### Which of the crystals of space group P4/mmm that contain silicon has the wanted density of states near the Fermi level

The task: among 9 crystals of space group P4/mmm that contain silicon, find one with a density of states near the Fermi level of 0.51 states/eV per atom, within 0.02 states/eV per atom. Each candidate is calculated in turn with LAK in VASP 6.6.1. The geometry was not relaxed here. That step used PBEsol beforehand. Each candidate comes with a known mean atomic mass:

```
candidate  mean atomic mass (u)
SrMg4Si3                   33.6
CoWSi4                     59.2
CoRuSi4                    45.4
HgRu2Si                   107.7
BaMg4Si3                   39.9
Y2InPdSi4                  63.9
LaMg4Si3                   40.0
LaMnSi2                    62.5
HfCo2Si                    81.1
```

A rule from earlier results applies to crystals of space group P4/mmm that contain silicon. Those with a higher mean atomic mass mostly have a higher density of states near the Fermi level. So the mean atomic mass guides the choice.

Candidate one is CoWSi4. Its calculated density of states near the Fermi level is 0.24 states/eV per atom. That is too low. So a crystal with a higher mean atomic mass comes next: HfCo2Si, whose mean atomic mass is 81.1 u. It gives 0.51 states/eV per atom. The result matches 0.51 states/eV per atom within the tolerance. The search among the crystals stops here.